Among 10 crystals that contain nickel, we want the one that reaches a density of 7.3 g/cm³, within 0.2 g/cm³. We compute the density with LDA in the unnamed code, one crystal after another. We start with what we have, the mean atomic mass of every candidate:

<table>
<tr><th>candidate</th><th>mean atomic mass (u)</th></tr>
<tr><td>Ni4PtRuSi6 (I-42m)</td><td>58.3</td></tr>
<tr><td>CoNi2RuSi8 (P2/m)</td><td>41.8</td></tr>
<tr><td>NiPt3 (Cu3Au type)</td><td>161.0</td></tr>
<tr><td>MnNi (CsCl type)</td><td>56.8</td></tr>
<tr><td>NiPt2RuSi2 (R-3m)</td><td>101.0</td></tr>
<tr><td>InNi4Sn2Sb (I4/mmm)</td><td>88.6</td></tr>
<tr><td>In2NiCu7Ag2 (Pmm2)</td><td>79.1</td></tr>
<tr><td>NiCuPdSb (Pmmm)</td><td>87.6</td></tr>
<tr><td>Mn6NiPtN2 (P4/mmm)</td><td>61.1</td></tr>
<tr><td>V3Co2NiSi3 (P3m1)</td><td>46.0</td></tr>
</table>

Among crystals that contain nickel, a higher mean atomic mass mostly goes with a higher density, judging by earlier results. That guides our choice here. We begin with NiPt2RuSi2 and get 11.7 g/cm³. Since we're above the target, we try Ni4PtRuSi6, with its lower mean atomic mass of 58.3 u. It gives 7.4 g/cm³. Here we find it: this is the crystal we are after.